This search looks for a crystal with an elastic constant C12 of 5.49 GPa, within 1.00 GPa, among 11 crystals that contain bismuth. The elastic constant C12 is calculated with PET-MAD-S 1.6 in UPET 0.3.1, one candidate at a time. For each candidate, the volume per atom is already known from earlier calculations. The table shows these values.

```
candidate	structure	volume per atom (Å³)
In2AgBiSe2	I-4m2	31.26
CaMgBiF	P4/nmm	22.34
KBiF6	P4_2/mcm	17.50
Rb2CuBiF6	P4/mmm	18.31
GaIn4Bi5	R3m	37.12
GaInBiSb	R3m	33.65
NaMgBi	P4/nmm	28.90
BaSrBi	I4/mmm	41.38
Cu2AuBi	F-43m	17.92
Cs2NaBiF6	P4/mmm	19.72
Cs2AgBiSb2	P-4m2	39.86
```

In earlier results for crystals that contain bismuth, the volume per atom and the elastic constant C12 mostly move in opposite directions. Candidates with a larger volume per atom are therefore expected to have a lower elastic constant C12. This guides the choice.

Cu2AuBi is calculated first. It gives 105.04 GPa. The value is too high. BaSrBi is calculated next, because its volume per atom of 41.38 Å³ is larger. The result is 5.08 GPa. Its result matches the target of 5.49 GPa within the tolerance. This crystal is the one sought.